## Which of the single layers has the wanted effective electron mass?

We looked for a crystal among 9 single layers whose effective electron mass is 0.542 mₑ, with a tolerance of 0.008 mₑ. Each candidate was calculated in turn with LDA in GPAW 26.7.0. All crystal structures come from an earlier relaxation with r2SCAN+D3(BJ). The table below lists the minimum direct gap of each candidate, taken from earlier calculations.

```
candidate,minimum direct gap (eV)
Hf3SeS5,1.597
HfS2,1.899
SbI3,2.305
GaS,2.581
Zr2Se3S,0.473
Hf3Se5S,1.423
WSeS,1.754
Ga4TeSeS2,1.278
MgI2,4.145
```

Previous results for single layers suggest that the minimum direct gap and the effective electron mass tend to rise together: a larger minimum direct gap mostly means a larger effective electron mass. We let this guide our choice.

We started with Hf3SeS5, which gives 0.396 mₑ. The value is below the target, so we picked GaS, which has a larger minimum direct gap (2.581 eV). Its result is 0.547 mₑ. That is close enough, so this is the one.